Using GPAW with PBEsol, we search for the share of Si replaced by Ge at which the Young's modulus of Si (diamond) equals 139 GPa, allowing 3 GPa. Runs can be performed at 0, 12.5, 62.5, 87.5 and 100 %, but not at any intermediate setting.

At 87.5 %, the first result is 120 GPa. The value is below the target. A second run at 100 % is needed to find the direction, and gives 115 GPa. By a linear estimate the target lies near 40 %. The nearest setting we can use is 62.5 %, which gives 132 GPa. We moved in the right direction but fell short, and try 0 % next. It gives 151 GPa. We narrow the range between 0 % and 62.5 % with a run at 12.5 %, which gives 147 GPa. No available setting meets the tolerance. The neighbours 12.5 % and 62.5 % bracket the target of 139 GPa, and 62.5 % comes closest at 132 GPa. Linear interpolation puts the target near 39 %.